Finding the strain along [11-20] under uniaxial stress that sets the volume per atom of ZnCd2SeS2 (P3m1)

The volume per atom of ZnCd2SeS2 (P3m1) should come to 25.57 Å³, give or take 0.01 Å³. We vary the strain along [11-20] under uniaxial stress and compute the volume per atom with SevenNet-0 in SevenNet. Calculations exist for 0, +1.2, +2.4 and +3.6 % and for no other settings.

First run: 0 %, giving 25.31 Å³. The value so far is too low. Since stretching a crystal usually gives it more volume, the next setting is +2.4 %. It gives 25.49 Å³. From the last two runs, a straight line hits the target at roughly +3.5 %. At +3.6 %, the closest setting, the result is 25.57 Å³. This lies within the tolerance of the target. The search took three runs.